Finding the biaxial strain in the (110) plane at which GeO2 (Fd-3m) reaches a target band gap

The aim is the biaxial strain in the (110) plane that brings the band gap of GeO2 (Fd-3m) to 2.24 eV, within 0.03 eV. Calculations with PBEsol in VASP answer this. Runs exist for -2, -1, 0, +1 and +2 % and for no other setting.

A first run at 0 % gives 2.45 eV.
Too high, but with one run the direction is unknown. A second run at +1 % gives 2.26 eV.
This is within tolerance of the target, and the search ends.